Using PBE in SIESTA 5.4.2, we determine at which thickness of a hydrogen-capped film with (111) faces the band gap of Ge (diamond) comes to 0.389 eV, within 0.010 eV. The crystal structures were relaxed beforehand with PBEsol, a different method from the one used for the values here. The runs were limited to 9.9, 13.1, 16.4 and 19.7 Å, and any answer has to be chosen from among these settings.

The search starts at 13.1 Å, and the value there is 0.491 eV.

Since the result is too high and a single run gives no direction, the next calculation is at 19.7 Å. The result is 0.386 eV. This is close enough to 0.389 eV to stop, after two runs in total.